# Biaxial strain in the (001) plane that gives Si10GeSn (Cm) the wanted density

Calculations with PBEsol in VASP are used to find a suitable biaxial strain in the (001) plane for Si10GeSn (Cm). The target is a density of 2.96 g/cm³. The tolerance is 0.01 g/cm³. Only the settings -1.2, 0, +1.2 and +2.4 % are available for runs.

At 0 %, the first run gives 3.07 g/cm³. The current value is too high. It is known that stretching a crystal usually lowers its density. The search therefore moves to +2.4 %, which gives 2.96 g/cm³. The target of 2.96 g/cm³ is reached within the tolerance. The search stops after two runs.